The question here is which share of P replaced by Si gives Ga3InP4 (P-43m) a lattice parameter a of 5.6263 Å, within 0.0020 Å. I calculated it with PBE in Quantum ESPRESSO. I have 0, 6.25, 12.5 and 25 % to choose from when setting up runs, and nothing in between.

Starting at 25 %, I get 5.6539 Å. The next run uses 6.25 % and gives 5.6257 Å. I chose it because the first run, made at the extreme setting, gave a result that was too high, so only settings on one side were left. The target of 5.6263 Å is met within the tolerance, and the search stops.